Using MACE-MPA-0 in MACE, we calculate the longitudinal speed of sound of 11 crystals of space group P4/mmm that contain oxygen one by one until one reaches 7.691 km/s within 0.100 km/s.

Earlier calculations have already provided the volume per atom of every candidate:

```
candidate	volume per atom (Å³)
Ba2TaAlO6	13.4
Ba2GaSbO6	13.9
BaGe2PbO6	12.3
CaTiAl2O6	9.8
CaHfAl2O6	10.0
Ba2LaTi3O8	13.7
Zr2CO	12.6
TiCdSeO2	16.0
Ba3ZrHf2O9	15.1
CaZrAl2O6	10.0
AlRuBi2O6	11.8
```

Earlier results for crystals of space group P4/mmm that contain oxygen show that those with a larger volume per atom mostly have a lower longitudinal speed of sound. This guides the choice.

The first calculation, for Ba3ZrHf2O9, gives 6.156 km/s. Too low. We move to a smaller volume per atom and take Zr2CO (12.6 Å³), which gives 7.645 km/s. This is the crystal that was looked for, and the search ends.